Using VASP with PBEsol, I determine which of 14 crystals that contain manganese has a formation energy of -0.18 eV/atom, to within 0.02 eV/atom, by calculating one candidate after another. I use the known mean atomic mass of each candidate, given in this table:

```
candidate,mean atomic mass (u)
HfMn3Fe3SiGe5 (P2),69
YbMn2BiSb (P3m1),123
MnAu2SnS4 (I-42m),87
MnCdSb2 (P4/nmm),103
VMnC2 (P-6m2),32
MnPd2Pt2Ru3 (Pmmm),120
MnFe3Co10 (P3m1),58
VMnInB2 (C2/m),48
MnCo2B (Pnma),46
MnCrP8 (C2),35
MnCoNiPt (Imma),92
MnHgSeS (R3m),92
MnS2 (Pnnm),40
MnFe3Pt2 (P4/mmm),102
```

In earlier results for crystals that contain manganese, the ones with a higher mean atomic mass have mostly shown a higher formation energy. This guides which candidate I try next. I start with MnFe3Co10. Its formation energy comes out as 0.04 eV/atom. Too high. The next candidate has a lower mean atomic mass: VMnC2 (32 u). The result is -0.17 eV/atom. With this crystal the target is met, and I end the search after two runs.